The aim was to find which of 12 films that contain iron has a net spin moment per atom of 0.787 μB to within 0.060 μB. Candidates were calculated one after another with Quantum ESPRESSO at the PBE level.

Earlier calculations provide the density of states near the Fermi level for every candidate. These values are given below.

```
candidate	crystal structure	film	DOS within 0.2 eV of the Fermi level (states/eV per atom)
Fe2Ni3(001)	Immm	19.0 Å	0.953
FeNiPt(100)	Imm2	5.4 Å	1.123
Fe2Ni(001)	I4/mmm	5.6 Å	1.023
FeCoNi(001)	P2/m	12.2 Å	0.921
Ti2FeS4(001)	C2/m	10.5 Å	0.792
YFe2B2(100)	I4/mmm	5.4 Å	0.642
FeMo(110)	–	9 Å, Fe at the surface	1.046
MnFe2(001)	Fmmm	18.1 Å	1.204
Fe2Ru(001)	Fmmm	6.2 Å	1.391
AlFe(110)	CsCl type	16.3 Å	1.044
Fe3C2(110)	I4/mmm	6.0 Å	0.712
AlFe3(110)	Fm-3m	8.1 Å	1.001
```

Among films that contain iron, a higher density of states near the Fermi level has been found in earlier results to go mostly with a larger net spin moment per atom, and the selection was guided accordingly. The search was started with Fe2Ru(001), giving 2.114 μB. Since the value exceeded the target, Fe2Ni3(001), with a lower density of states near the Fermi level of 0.953 states/eV per atom, was calculated next, yielding 1.494 μB. The result lay above the target. Accordingly, a candidate with a lower density of states near the Fermi level was selected, namely Fe3C2(110) (0.712 states/eV per atom), which gave 0.764 μB. Agreement within the tolerance was thereby obtained, and the search among the crystals was ended after three runs.